# Control of the volume per atom of HgO (P3_221) by strain along [1-100] under uniaxial stress

We searched for the strain along [1-100] under uniaxial stress at which the volume per atom of HgO (P3_221) equals 16.49 Å³ to within 0.01 Å³. All runs used r2SCAN+D3(BJ)-ATM as implemented in the unnamed code. Only the settings -0.75, 0, +0.75 and +1.5 % can be computed.

The starting point was -0.75 %, which gave 16.39 Å³. So far the result is too low. It is known that stretching a crystal usually gives it more volume. The search therefore moves to 0 %. There the value is 16.44 Å³. A straight line through the last two runs reaches the target at about +0.75 %. The nearest available setting is +0.75 %, which gave 16.49 Å³. This meets the tolerance. In total, the search required three runs.